Exercise: choosing from crystals of space group P-43m by minimum optical phonon frequency

We searched among 11 crystals of space group P-43m for one with a minimum optical phonon frequency of 136.81 cm⁻¹, within 10.00 cm⁻¹, calculating the minimum optical phonon frequency of one candidate at a time with GFN1-xTB in tblite 0.8.0.

From earlier calculations, the bulk modulus was available for all candidates, as shown here.

```json
[
  {"candidate": "Si3C5", "bulk modulus (GPa)": 252},
  {"candidate": "Ge7Sn", "bulk modulus (GPa)": 69},
  {"candidate": "SiC7", "bulk modulus (GPa)": 393},
  {"candidate": "Si3Ge5", "bulk modulus (GPa)": 74},
  {"candidate": "B4P3N", "bulk modulus (GPa)": 196},
  {"candidate": "Ga4SbAs3", "bulk modulus (GPa)": 57},
  {"candidate": "Al3InP4", "bulk modulus (GPa)": 69},
  {"candidate": "TaSi3Ge4", "bulk modulus (GPa)": 78},
  {"candidate": "LiAg3Cl4", "bulk modulus (GPa)": 38},
  {"candidate": "SiGe7", "bulk modulus (GPa)": 70},
  {"candidate": "Ti4GeC3", "bulk modulus (GPa)": 107}
]
```

For crystals of space group P-43m, earlier results indicated that a higher bulk modulus mostly went with a higher minimum optical phonon frequency. We used this to choose among the candidates.

Starting with SiC7, we found a minimum optical phonon frequency of 498.44 cm⁻¹.

Being too high, the result led to the choice of Ti4GeC3, a crystal with a lower bulk modulus of 107 GPa, which yielded 84.97 cm⁻¹.

The value lay below the target, so the search moved to a higher bulk modulus. For B4P3N, with 196 GPa, the calculation gave 302.47 cm⁻¹.

After three runs, the search was stopped. The results gathered and the guiding rule placed the bulk modulus of the wanted crystal between 107 GPa and 196 GPa, but no remaining candidate had a value there. Of the crystals computed, Ti4GeC3 came closest, with 84.97 cm⁻¹.